Which of the crystals that contain germanium has the wanted minimum direct gap

Which of 9 crystals that contain germanium has a minimum direct gap of 0.259 eV, within 0.050 eV? The minimum direct gap is calculated with LAK in VASP, one candidate at a time. The structures used here are r2SCAN+rVV10 relaxations.

The mean atomic mass of each candidate is already known:

| candidate | structure | mean atomic mass (u) |
|---|---|---|
| Zn3GeO4 | R3m | 41.60 |
| GeSeS | P6_3mc | 61.22 |
| GeS | Pnma | 52.34 |
| GeSb2Te4 | R3m | 118.08 |
| GeSb2S4 | R3m | 63.48 |
| Ge2Sn2Se3S | Pm | 81.46 |
| GePb5O8 | P-1 | 88.33 |
| GeSb2Se4 | R3m | 90.29 |
| GeBiSbTe4 | Cm | 130.54 |

The choice is guided by earlier results for crystals that contain germanium: where the mean atomic mass is higher, the minimum direct gap is mostly smaller.

GeS comes first. Its minimum direct gap is 1.508 eV.

Above the target. GeSb2Se4 has a higher mean atomic mass, 90.29 u, and gives 0.312 eV.

That is too high, so the next candidate has a higher mean atomic mass: GeSb2Te4, at 118.08 u. It gives 0.262 eV.

This is the crystal that was looked for, so the search ends.